Among 12 crystals of space group P6_3mc that contain phosphorus, which one reaches a band gap of 1.345 eV, to within 0.100 eV? Candidates are calculated one by one with r2SCAN in VASP 6.6.1.

The formation energy of each candidate is known from earlier calculations and is listed below.

| candidate | formation energy (eV/atom) |
|---|---|
| Ga4SbP3 | -0.3933 |
| NaSnP | -0.3922 |
| CsSnP | -0.4104 |
| NaCdP | -0.3700 |
| KSnP | -0.4503 |
| Ba3GaPO7 | -2.8407 |
| Ba3AlPO7 | -3.0659 |
| AlGa2P3 | -0.5862 |
| NaMgP | -0.5991 |
| Ba3BPO7 | -3.1085 |
| CaAlPO | -2.1524 |
| In4PN3 | -0.0970 |

Among crystals of space group P6_3mc that contain phosphorus, the formation energy and the band gap have mostly moved in opposite directions in earlier results: where the formation energy is higher, the band gap is usually smaller. The search uses this as a guide. I start with In4PN3, which gives 0.000 eV. The result is below the target. I turn to a crystal with a lower formation energy, NaMgP (-0.5991 eV/atom), which gives 1.323 eV. That matches the target of 1.345 eV, and the search stops after two runs.